Determination of the biaxial strain in the (001) plane at which Ge4Se3S (Pm) reaches a specified band gap

The question addressed here is what biaxial strain in the (001) plane gives Ge4Se3S (Pm) a band gap of 1.221 eV, within 0.020 eV. It is answered by a sequence of HSE06@PBE calculations in GPAW. The structural parameters on which these values rest were obtained in an earlier relaxation with rev-vdW-DF2. Calculations are available only at the following settings: -1, -0.5, 0, +0.5 and +1 %.

Starting at 0 %, the value obtained is 1.318 eV. The result lies above the target. To establish the direction of the trend, a second run is performed at +0.5 %, with the result 1.428 eV.

From the last two runs, a linear estimate puts the target at about -0.44 %. Of the settings available, -0.5 % lies closest, and there the result is 1.208 eV. With 1.208 eV at -0.5 %, the target is reached. The search required three runs.